Looking for the strain along [100] under uniaxial stress that gives GaInTeS (Pmn2_1) a minimum direct gap of 1.11 eV (within 0.02 eV). Using PBEsol in VASP. Settings are limited to -1.5, 0, +1.5 and +3 %. Other values cannot be run.

Run 1, at +3 %, gives 0.77 eV. Too low at the first run, which sat at the edge of the settings. So we can only go one way. The next run uses 0 %. Result: 0.98 eV. From a straight line through the last two results: about -1.9 %. Nearest setting, -1.5 %, gives 1.10 eV. That is within the tolerance. We stop here.

Full list of runs, in sequence:

| strain (%) | minimum direct gap (eV) |
|---|---|
| 3 | 0.77 |
| 0 | 0.98 |
| -1.5 | 1.10 |